Calculations with LDA in CP2K 2026.2 are used to identify which of 9 crystals of four elements reaches a formation energy of −0.414 eV/atom, within 0.030 eV/atom, by taking the candidates one at a time. Before the search begins, it helps to recall the volume per atom of each candidate, which earlier calculations have already provided. These values are given in the following table.

```
candidate           volume per atom (Å³)
Mg6ZnSnSe8 (C2/m)                  20.67
Zn4SnTe4Se (R3m)                   24.61
ZnCu2GeSe4 (I-42m)                 20.95
Sn4TeSe6S (Cm)                     25.00
Al2GaIn2N5 (R3m)                   12.36
Sn6Te2Se3S (Pm)                    26.92
GaBAsN (P3m1)                      13.72
Y2GaInO6 (P-6m2)                   12.88
MgCdPb2As4 (I-4)                   28.06
```

The choice of candidates is guided by what earlier results show for crystals of four elements, namely that those with a larger volume per atom mostly have a higher formation energy.

We start with Mg6ZnSnSe8, for which the calculation gives −0.979 eV/atom. That result is too low, so a crystal with a larger volume per atom comes next: Zn4SnTe4Se, whose volume per atom is 24.61 Å³. It gives −0.207 eV/atom. Being above the target, the result points toward a smaller volume per atom, so we calculate ZnCu2GeSe4 (20.95 Å³) and find −0.343 eV/atom. The results gathered so far, read alongside the rule that steered the search, point to a volume per atom somewhere between 20.67 Å³ and 20.95 Å³ for the crystal we are looking for. None of the remaining candidates lies in that range, so the search stops here. Of all the crystals computed, ZnCu2GeSe4 came nearest, at −0.343 eV/atom.